The question here is simple: which strain along [11-20] under uniaxial stress gives CoNiCu (P3m1) a density of 8.94 g/cm³, to within 0.01 g/cm³? We answer it step by step with MACE-MPA-0 calculations in MACE 0.3.16. Only the following settings are available for the runs: -2.4, -1.6, -0.8 and 0 %.

We begin at 0 %, which gives 8.91 g/cm³. At the moment the value is too low. It helps to recall that stretching a crystal usually lowers its density. Following this, we choose −0.8 %, and the result is 8.94 g/cm³. That is close enough to the target of 8.94 g/cm³, and we can stop.